Finding the biaxial strain in the (111) plane at which NaI (rock salt) reaches a target volume per atom

Calculations with PBEsol in GPAW are used to find the biaxial strain in the (111) plane that brings the volume per atom of NaI (rock salt) to 32.516 Å³, within 0.030 Å³. Calculations can be done at -1, -0.5, 0, +0.5 and +1 % and at no other setting.

The first run, at -0.5 %, gives 32.669 Å³. It is known that stretching a crystal usually gives it more volume. With the current value too high, the search continues at -1 %, which yields 32.496 Å³. With this value the target of 32.516 Å³ is met, and no further run is needed.